The aim is to find the pressure giving CdAs2 (I4_122) a Poisson's ratio of 0.38, accurate to 0.01. Each run is a PBEsol calculation in VASP 6.6.1. The runs are restricted to 0, 1.5, 3 and 4.5 GPa. No other settings can be used.

The search begins with a run at 0 GPa, giving 0.30. The first setting tried sits at the edge of the range, and the result was too low. Only settings on one side are left to try. 3 GPa comes next and yields 0.36. Drawing a straight line through the last two results puts the target at roughly 4.0 GPa. We therefore run at 4.5 GPa, the closest setting available, and get 0.38. That is within the tolerance, and the search is complete.